Our aim is to find the biaxial strain in the (0001) plane at which ZnSnO3 (R3m) has a band gap of 0.478 eV, within 0.003 eV. To this end we carry out a series of r2SCAN+rVV10 calculations in VASP. We should keep in mind that runs are possible only at -1.2, 0, +1.2 and +2.4 %.

At 0 %, the first calculation gives a value of 0.382 eV. That lies below the target. With only one run we do not yet know which way to move, so we add a run at +2.4 %, which yields 0.477 eV. The result therefore lies close enough to the target of 0.478 eV, and we stop after two runs.